At which strain along [110] under uniaxial stress does the volume per atom of Cu2ZnSnS4 (I-4) come to 19.10 Å³, within 0.01 Å³? This question is answered here with SG4 calculations in VASP. Only the settings -3.6, -2.4, -1.2 and 0 % were available for the runs.

The search begins at 0 %, where the result is 19.36 Å³. Physics gives a clear hint here: stretching a crystal usually gives it more volume. With the value too high, the next setting to try was −2.4 %, and it produced 19.20 Å³.

The last two runs give a straight line that meets the target at roughly −3.9 %, and the run at the closest available setting, −3.6 %, gives 19.11 Å³. Since this result lies within the tolerance, the search was complete after three runs.